### GaInTeS (Pmn2_1): solving for the strain along [100] under uniaxial stress that yields a given minimum direct gap

The question here is at which strain along [100] under uniaxial stress the minimum direct gap of GaInTeS (Pmn2_1) reaches 1.012 eV, within 0.020 eV. We answer it with revPBE+D3(BJ) calculations in GPAW 26.7.0. The geometries going into these calculations come from a prior relaxation with PBEsol. The set of settings that can be run is fixed to -1.5, 0, +1.5 and +3 %.

Running at 0 % first, we obtain 1.124 eV.

Too high so far. A second run at +1.5 % will show which direction to take, and it gives 1.004 eV. Since the value is within the tolerance, the workflow stops at this point.